At which volume per atom does the pressure of BeS (zinc blende) reach -3.4 GPa, within 0.4 GPa? This is answered here by calculations with revPBE in VASP. The runs were limited to 14.194, 14.261, 14.441, 14.49, 15.081 and 15.377 Å³, and any answer has to be chosen from among these settings.

At 14.194 Å³, the starting point, the result is 3.9 GPa.

The value so far is too high. Since a smaller volume means a higher pressure, the next setting to try is 14.441 Å³, which gives 2.1 GPa.

Drawing a straight line through the last two points gives about 15.196 Å³ for the target. The nearest setting we can use is 15.081 Å³. It gives -1.7 GPa.

From the last two runs, a linear estimate places the target at roughly 15.367 Å³. The next run is at 15.377 Å³, the closest available setting, and yields -3.2 GPa.

This is within the tolerance, so the search ends here.